Which of 13 films with (10-10) faces has a surface energy of 2.9 J/m², within 0.1 J/m²? Candidates are calculated one by one with PET-MAD-S 1.6 in UPET.

Mean nearest-neighbour distance of the candidates, from earlier calculations:

| candidate | crystal structure | film | mean nearest-neighbour distance (Å) |
|---|---|---|---|
| AlAs(10-10) | wurtzite | 13.9 Å | 2.425 |
| VBe2(10-10) | P6_3/mmc | 11.3 Å | 2.236 |
| MgTe(10-10) | wurtzite | 4.0 Å | 2.721 |
| TaVC2(10-10) | R-3m | 4.4 Å | 2.003 |
| AlCu(10-10) | R-3m | 5.6 Å | 2.484 |
| NiSb(10-10) | NiAs type | 13.6 Å | 2.539 |
| Mg2ZnO3(10-10) | P-3m1 | 10.4 Å | 1.982 |
| Ta2NbN3(10-10) | P-62m | 4.5 Å | 1.999 |
| LiMg2(10-10) | R32 | 9.5 Å | 3.045 |
| GaInS3(10-10) | R32 | 5.6 Å | 2.293 |
| PbSnS2(10-10) | R-3m | 8.3 Å | 2.658 |
| Al6Cu2Ru(10-10) | P-3m1 | 10.6 Å | 2.452 |
| Cd3TeSe2(10-10) | P6_3mc | 3.8 Å | 2.612 |

Among films with (10-10) faces, earlier results link a larger mean nearest-neighbour distance to a lower surface energy in most cases. The search uses this to pick the next candidate.

First candidate: LiMg2(10-10). Surface energy: 0.7 J/m². This lies below the target. A crystal with a smaller mean nearest-neighbour distance is tried next: NiSb(10-10), at 2.539 Å. The result is 0.9 J/m². Result too low. Next candidate TaVC2(10-10), mean nearest-neighbour distance 2.003 Å, smaller than before. Result 3.8 J/m². A straight line through the last two results puts the target at a mean nearest-neighbour distance of about 2.169 Å. Closest remaining: VBe2(10-10) (2.236 Å), giving 3.0 J/m². Target met. This crystal ends the search after four runs.